The density of AlAgTe2 (I-42d) depends on the share of Te replaced by Se. We look for the share of Te replaced by Se that gives 5.05 g/cm³, within 0.02 g/cm³. For this we run PBEsol calculations in VASP 6.6.1. Settings in between cannot be run. The allowed settings are 0, 50, 75 and 100 %.

The first setting tried is 75 %. It yields 5.17 g/cm³.

The result is above the target. We do not yet know the direction. A second run at 0 % gives 5.41 g/cm³.

The result drifted from the target. So we turn around and run at 100 %. It gives 5.05 g/cm³.

The result agrees with 5.05 g/cm³ within the tolerance. The search ends after three runs.